Goal: find the biaxial strain in the (001) plane at which TiWSn4 (Fdd2) has a volume per atom of 22.5 Å³, give or take 0.1 Å³. Method: PET-MAD-S 1.6 in UPET. The runs are limited to the following settings: 0, +1.5, +3 and +4.5 %.

Starting point 0 %, result 21.2 Å³. The value so far is too low. Since stretching a crystal usually gives it more volume, the next run goes to +1.5 %, which gives 21.6 Å³. A straight line through the last two runs reaches the target at about +4.9 %. The nearest available setting is +4.5 %, which gives 22.4 Å³. That meets the target of 22.5 Å³ within the tolerance. The search is finished.

A summary of each run follows, listed in the order it was done.

| strain (%) | volume per atom (Å³) |
|---|---|
| 0 | 21.2 |
| 1.5 | 21.6 |
| 4.5 | 22.4 |